At which shear strain between [001] and [110] does InP (zinc blende) reach a mean nearest-neighbour distance of 2.5184 Å, within 0.0010 Å? We answer this with PBEsol calculations in GPAW. Runs can only be done at 0, +2.25, +4.5 and +6.75 %.

The first run, at 0 %, gives 2.5416 Å. Because the first run already sat at one end of the range and came out too high, the search can only move to one side. With +4.5 %, the result is 2.5260 Å. From a straight line through the two latest results, the target should lie near +6.7 %. The closest setting, +6.75 %, gives 2.5191 Å. Since this falls within the tolerance, no further run is needed.